Exercise: which of 11 crystals that contain indium has a band gap of 2.199 eV, within 0.090 eV? The band gap is calculated with LDA in VASP, one candidate at a time.

From earlier calculations, the candidates have the following values of mean nearest-neighbour distance.

\begin{tabular}{lrr}
\hline
candidate & structure & mean nearest-neighbour distance (Å) \\
\hline
AlInCu2O4 & P2/m & 1.86 \\
In4Au3 & I4/mmm & 2.94 \\
Ga5InSbP5 & P3m1 & 2.37 \\
Al2InN3 & Cm & 1.92 \\
AlIn2Sb3 & I-4m2 & 2.73 \\
ScInO3 & R-3 & 2.06 \\
Ga2In3Sb3As2 & Imm2 & 2.62 \\
InHO2 & Pnnm & 1.45 \\
Y3InN4 & Pm-3m & 2.39 \\
In2Cd3SiO8 & Cm & 2.00 \\
In4AsP3 & Pmm2 & 2.54 \\
\hline
\end{tabular}

Earlier results for crystals that contain indium show that a larger mean nearest-neighbour distance mostly goes with a smaller band gap. This guides the choice. We start with Ga5InSbP5: 0.000 eV. Too low, so the next pick has a smaller mean nearest-neighbour distance: InHO2, 1.45 Å, giving 2.140 eV. Its value matches 2.199 eV within the tolerance, so this is the crystal looked for.